At which biaxial strain in the (001) plane does the maximum zone-centre phonon frequency without LO shift of ZrSiO4 (I4_1/amd) come to 989.7 cm⁻¹, within 2.0 cm⁻¹? This is answered with PBEsol in VASP. Values can be obtained at -1, 0, +1 and +2 %, but not in between.

Starting at 0 %, the value is 1006.2 cm⁻¹. This lies above the target. To find the direction, a second run is made at +1 %. The result is 994.6 cm⁻¹. The direction was right, but the step was too small. A run further on, at +2 %, gives 984.2 cm⁻¹. No setting meets the target of 989.7 cm⁻¹. It lies between the results for +1 % and +2 %, which are neighbours. Both miss the tolerance. The nearest result is 994.6 cm⁻¹, from +1 %. Linear interpolation puts the target at about +1.5 %.